**A search through crystals of space group P2/m for a given density**

We search 11 crystals of space group P2/m for a density of 11.43 g/cm³, within 0.30 g/cm³. Each candidate needs its own calculation. These use PBEsol in GPAW. For all candidates, the mean atomic mass is known in advance. It is listed below.

```
candidate   mean atomic mass (u)
WGe4SnO8                    51.5
TaNbSb4                    126.8
Y2ScInN4                    49.2
BaSrNb4O12                  43.8
YSc2InN4                    43.7
RbKAlGaH8                   19.1
MgInS2I                     66.0
BaSrBi4O12                  69.6
ReW3                       184.4
SiGeSn2O8                   38.8
MgPb7S8                    108.2
```

For crystals of space group P2/m, earlier results link two properties. A higher mean atomic mass mostly comes with a higher density. We pick candidates with this in mind. The first calculation is for RbKAlGaH8. It gives 2.66 g/cm³. The last result is too low. We therefore try MgPb7S8, whose mean atomic mass of 108.2 u is higher. This gives 7.29 g/cm³. Too low. We move to a higher mean atomic mass and choose TaNbSb4 (126.8 u). The result is 9.55 g/cm³. The result is below the target. The next candidate should have a higher mean atomic mass. We take ReW3, whose mean atomic mass is 184.4 u. It gives 19.86 g/cm³. Look at the range of mean atomic mass that the search points to. It runs from 126.8 u to 184.4 u. This range follows from the results so far and from the rule that guided the search. None of the remaining candidates lies in it. Of all crystals tried in the four runs, TaNbSb4 came nearest, at 9.55 g/cm³. So the search ends without finding the wanted crystal.